# The biaxial strain in the (0001) plane that gives TiMoN2 (P6_3/mmc) a chosen in-plane stress

This entry finds the biaxial strain in the (0001) plane at which the in-plane stress of TiMoN2 (P6_3/mmc) reaches 12.10 GPa, within 1.00 GPa. Calculations with PBEsol in VASP supply each value. Runs are possible at -2, -1, +1 and +2 % only.

The search begins at −1 %, which yields −7.35 GPa. The value so far is too low. Since more stretching needs more tensile stress, the search moves to +2 %, which gives 12.55 GPa. This result is close enough to 12.10 GPa, and the search ends after two runs.